The aim was to find the strain along [001] under uniaxial stress at which the mean nearest-neighbour distance of MnFe2CoNi8 (P4/mmm) reached 2.4885 Å, within 0.0010 Å. This was answered with MEAM calculations in LAMMPS 22 Jul 2025. No runs were possible between or beyond the listed settings, which were -4.5, -3, -1.5 and 0 %.

At 0 %, the first run gave 2.5055 Å.

Because stretching a crystal usually moves its atoms apart and the value so far was too high, the setting −3 % was tried next. It gave 2.4883 Å.

The result fell within the tolerance, and no further runs were needed.

The runs, interpolated, placed an exact 2.4885 Å near −2.97 %.